For Sc2Sb2Te3Se3 (Pm), the minimum direct gap is to reach 0.629 eV, within 0.007 eV. The pressure needed for this is found with HSE06+D3 calculations in VASP 6.6.1. The available runs are limited to 0, 1, 2 and 4 GPa.

The search starts at 0 GPa. This gives 0.759 eV. Too high a result at the end of the range leaves only one direction open. The first run gave such a result. The next run therefore uses 2 GPa. It yields 0.682 eV.

A straight line through the last two runs reaches the target at about 3.4 GPa. The nearest setting available is 4 GPa. It gives 0.624 eV. This is within the tolerance. The search ends here.